**Candidates among crystals of three elements with a prescribed longitudinal speed of sound**

We sought, among 12 crystals of three elements, one with a longitudinal speed of sound of 5.7 km/s, within 0.1 km/s. The longitudinal speed of sound was calculated for one candidate at a time, using SevenNet-0+D3(BJ) in SevenNet.

As a starting point, the following table gives the mean nearest-neighbour distance of each candidate from earlier calculations.

```
candidate  structure  mean nearest-neighbour distance (Å)
KTaO3           Cmmm                               2.1461
Lu4Ti3O12        R-3                               1.9954
In4BiSb3       P-4m2                               2.8470
In6BSb7           R3                               2.6174
In2HgS4          I-4                               2.4968
Si5SnN8        F-43m                               1.8684
AlIn4P5          R3m                               2.4855
LuTaO4          P2_1                               2.0389
MgMnS2         P-4m2                               2.4010
TaCuO3          R-3c                               1.9929
Al2BiAs        P-4m2                               2.5295
Zn6Te5Se          C2                               2.5668
```

Earlier results for crystals of three elements show that those with a larger mean nearest-neighbour distance mostly have a lower longitudinal speed of sound, and this trend guided the choice of candidates.

For AlIn4P5, the first candidate, the calculated longitudinal speed of sound is 4.9 km/s. The result falls short of the target. Moving to a smaller mean nearest-neighbour distance, we calculated MgMnS2 (2.4010 Å) and obtained 5.4 km/s. Being too low, the value calls for a smaller mean nearest-neighbour distance. For LuTaO4, with 2.0389 Å, the result is 5.4 km/s. Next, TaCuO3 was chosen for its smaller mean nearest-neighbour distance of 1.9929 Å, since the previous value was too low. It yields 5.9 km/s. With the value above the target, we turned to Lu4Ti3O12, whose mean nearest-neighbour distance is larger at 1.9954 Å, giving 5.7 km/s. Since its value matches the target of 5.7 km/s within the tolerance, this crystal is the one that was looked for.